Looking among crystals of space group I4/mmm for a set elastic constant C13

Of 13 crystals of space group I4/mmm, one is sought whose elastic constant C13 is 48.74 GPa, within 4.00 GPa. Runs use SevenNet-0 in SevenNet 0.13.0, one candidate after another. The formation energy of every candidate is already known from earlier calculations. The values are these.

```
candidate  formation energy (eV/atom)
Sc2SeO2                       −2.9172
Sr4As2O                       −1.6258
Sc2TeO2                       −2.7874
Sc4AlN5                       −1.7576
Mg4CuSe5                      −0.9421
Sc2SO2                        −2.9363
Co2PdSi6                      −0.4207
Zr4HfC2N3                     −1.4362
ScNi2Ge2                      −0.6156
FeCo4                          0.0184
Hf2TiC3                       −0.9250
Sr2TiN2F2                     −2.2218
Al2Mo                         −0.3507
```

Among crystals of space group I4/mmm, a higher formation energy has mostly gone with a higher elastic constant C13 in earlier results. The search uses this as a guide, within crystals of space group I4/mmm.

Starting with Co2PdSi6, the result is 120.15 GPa. Above the target, so the search moves to a lower formation energy. Sr2TiN2F2, with −2.2218 eV/atom, gives 47.86 GPa. This crystal is the one sought. The search is complete after two runs.